# Strain normal to the plane of Si3Ge5 (P-43m) as a function of biaxial strain in the (001) plane

Sought: the biaxial strain in the (001) plane that gives Si3Ge5 (P-43m) a strain normal to the plane of 0.5 % ± 0.1 %. Method: GFN1-xTB. Program: tblite. Calculations are available only at -1, -0.5, +0.5 and +1 %.

At -1 %, the calculation yields 1.0 %. The result is too high. The next setting, +0.5 %, was taken on the side indicated by the fact that a crystal that is stretched in a plane usually gets thinner across it. It gave -0.5 %. The straight line through the previous two results meets the target at roughly -0.50 %, so the next run is at -0.5 %, the closest setting available. It gives 0.5 %. This satisfies the tolerance for the target value 0.5 %, and the search ends after three runs.